Calculations with PBE, performed in the unnamed code, are used to determine the isotropic strain at which InPd (CsCl type) attains a shortest interatomic distance of 2.822 Å, to within 0.009 Å. The set of settings at which calculations were possible is limited to -3, -2.5, -2, -0.5, 0, +1, +1.5, +2, +2.5 and +3 %.

The first calculation, at 0 %, gives 2.863 Å.

At this stage the result is too high. It is known that stretching the lattice lengthens the bonds, and the search therefore moves to -2 %. This setting gives 2.806 Å.

The target therefore lies between the results at -2 % and 0 %, and the next calculation is placed at -0.5 %, between the two. It gives 2.849 Å.

Between the adjacent settings -2 % and -0.5 % the result passes the target of 2.822 Å, but neither lies within the tolerance. The nearest result is that of -2 %, namely 2.806 Å. By linear interpolation, the target would be reached at about -1.44 %.